The question here was which of the 9 crystals of three elements reaches a minimum direct gap of 2.265 eV to within 0.100 eV. I used revPBE in Quantum ESPRESSO and calculated the candidates one after the other. All structures were taken from an earlier relaxation with PBEsol. Before calculating anything, I listed the known mean atomic mass of every candidate.

| candidate | structure | mean atomic mass (u) |
|---|---|---|
| Ga2AsP | R3m | 61.34 |
| ScInO3 | C2/m | 41.55 |
| NaAgCl2 | R3m | 50.44 |
| Tl2SnSe3 | P-1 | 127.40 |
| In2AsP | R3m | 83.88 |
| Si3SnO8 | P3m1 | 27.58 |
| Cs3ZnCl5 | I4/mcm | 71.26 |
| Cd5Te4Se | R3m | 115.14 |
| Al2AsP | R3m | 39.96 |

I chose the next candidate based on earlier results for crystals of three elements, where a higher mean atomic mass usually comes with a smaller minimum direct gap. I began the search with Ga2AsP and obtained 1.109 eV. The value was too low. I therefore picked Al2AsP, with a lower mean atomic mass of 39.96 u, and got 2.248 eV. So this is the crystal I was searching for, and I stopped at this point.